Target density of CdSnO2 (P4mm) and the corresponding pressure

Calculations with PBEsol+D3 in GPAW 26.7.0 were used to find the pressure at which CdSnO2 (P4mm) attains a density of 7.139 g/cm³, within 0.030 g/cm³. Calculations can be performed only at the following settings: 0, 1, 2 and 3 GPa.

A first run was made at 0 GPa and gave 6.767 g/cm³. Because pressure raises the density, a value that is too low indicates on which side the next setting should lie. Accordingly, 1 GPa was tried, with a result of 6.978 g/cm³. A linear estimate from the last two runs places the target near 1.8 GPa. The run was made at 2 GPa, the closest setting available, and gave 7.150 g/cm³. This result is within the tolerance, so the search was concluded.

The calculations described above are collected in the table that follows, in the order in which they were made.

\begin{tabular}{lr}
\hline
pressure (GPa) & density (g/cm³) \\
\hline
0 & 6.767 \\
1 & 6.978 \\
2 & 7.150 \\
\hline
\end{tabular}